**Control of the density of Mg2CdGe3O6 (Cm) by pressure**

The target is a density of 5.35 g/cm³ ± 0.04 g/cm³ for Mg2CdGe3O6 (Cm). The required pressure is found from PET-OMAD-S runs in UPET. Calculations are available only at 0, 3, 6 and 9 GPa.

At 9 GPa, the result is 5.54 g/cm³. Because pressure raises the density, a value that is too high points to 3 GPa. It gives 5.07 g/cm³. A straight line through the last two runs reaches the target at about 6.6 GPa. The nearest available setting, 6 GPa, gives 5.37 g/cm³. With this result within tolerance, the search for 5.35 g/cm³ ends.

The complete sequence of runs is given in the following table.

| pressure (GPa) | density (g/cm³) |
|---|---|
| 9 | 5.54 |
| 3 | 5.07 |
| 6 | 5.37 |